### Finding the pressure at which ZnCo3NiCu3 (P-6m2) reaches a target mean nearest-neighbour distance

At which pressure does the mean nearest-neighbour distance of ZnCo3NiCu3 (P-6m2) reach 2.437 Å, within 0.001 Å? This question is answered by calculations with PBEsol in VASP 6.6.1. Calculations can be carried out only at the following settings: 0, 2, 4, 6 and 8 GPa.

We begin at 0 GPa and obtain 2.458 Å.

It is known that pressure usually brings the atoms closer together. With the present value too high, the search therefore continues with 4 GPa, and the result is 2.444 Å.

A linear estimate from the last two runs places the target near 6.0 GPa. We therefore run at 6 GPa, the closest setting available, and obtain 2.437 Å.

This agrees with the target of 2.437 Å within the tolerance, which concludes the search after three runs.